The aim is to find the pressure at which the maximum atomic spin moment of CrCoBr4 (Cmmm) reaches 3.132 μB, within 0.008 μB. Calculations with r2SCAN in VASP answer this. Before these calculations, all structures had been relaxed with PBEsol. Only the settings 0, 2, 4 and 6 GPa were available for the runs.

We begin at 0 GPa. The result is 3.292 μB.

Since the first setting lies at one end of the range, a result that is too high leaves only one side open. The search moves to 4 GPa. This run gives 3.210 μB.

The result moved toward the target but fell short. We continue to 6 GPa. This gives 3.130 μB.

The result is within the tolerance. No further runs are needed.